Among 12 crystals of space group Im-3m, one with a longitudinal speed of sound of 4.40 km/s within 0.09 km/s is sought. Candidates are calculated one after another using SevenNet-0 in SevenNet 0.13.0.

The following table gives the known mean atomic mass of every candidate.

| candidate | mean atomic mass (u) |
|---|---|
| Ba4ZrSn3O12 | 59.43 |
| Rb3NaMg4F12 | 30.23 |
| Ba4Sn3PbO12 | 65.23 |
| Ba4HfSn3O12 | 63.80 |
| Mn3FeIr12 | 157.96 |
| In4Pt | 130.87 |
| Na4Ta3NbO12 | 45.99 |
| Nb4Co7Ge6 | 71.76 |
| Al7Pt3 | 77.41 |
| MnZn4 | 63.29 |
| W3Sb7 | 140.38 |
| FeMo7 | 90.94 |

For crystals of space group Im-3m, previous results show a lower longitudinal speed of sound in most cases where the mean atomic mass is higher. This relation directs the search.

1. For the first candidate, Ba4Sn3PbO12, the calculation gives 5.60 km/s.
2. The value lies above the target. The search therefore moves to FeMo7, with a higher mean atomic mass of 90.94 u, and obtains 5.26 km/s.
3. A linear estimate from the last two results puts the target near a mean atomic mass of 155.97 u. The nearest remaining candidate is Mn3FeIr12, at 157.96 u, which yields 4.43 km/s.

With its result inside the tolerance, this crystal is the one sought, and no further candidates are examined.